Identification of a crystal of prescribed maximum atomic spin moment among crystals that contain palladium

To find which of 10 crystals that contain palladium has a maximum atomic spin moment of 0.682 μB within 0.100 μB, calculations with PBE in CP2K were carried out candidate by candidate. Prior to these calculations, the structures were relaxed with PBEsol. Values of the density of states near the Fermi level, obtained in earlier calculations, are available for all candidates and are listed below.

| candidate | DOS within 0.2 eV of the Fermi level (states/eV per atom) |
|---|---|
| MnPd2Ge (Heusler) | 0.471 |
| Co3Pd3Si2Ge (P-6) | 0.831 |
| Co2Pd (P-3m1) | 0.811 |
| Pd3Ru3Si2Ge (P-6) | 0.945 |
| Fe3PdIr3 (R3) | 1.058 |
| Fe2PdPt (I4/mmm) | 0.624 |
| TiFePd6 (P4/mmm) | 1.889 |
| Ni3Pd2Pt3 (P4mm) | 2.058 |
| FePd (C2/m) | 0.650 |
| CoPd (NiAs type) | 0.995 |

In the search, use was made of the tendency, seen in earlier results for crystals that contain palladium, of a higher density of states near the Fermi level to go mostly with a smaller maximum atomic spin moment. A value of 4.306 μB was obtained for the first candidate, MnPd2Ge. As the value exceeded the target, TiFePd6, whose density of states near the Fermi level is higher at 1.889 states/eV per atom, was calculated next and gave 0.000 μB. A crystal with a lower density of states near the Fermi level was needed after this low value, and Fe3PdIr3, at 1.058 states/eV per atom, was calculated, giving 2.851 μB. A density of states near the Fermi level between 1.058 states/eV per atom and 1.889 states/eV per atom was indicated for the wanted crystal by the results obtained so far and by the rule that guided the search. No remaining candidate has a density of states near the Fermi level within that range, and the search was concluded with no crystal found after three runs. The closest value among the crystals examined was 0.000 μB, for TiFePd6.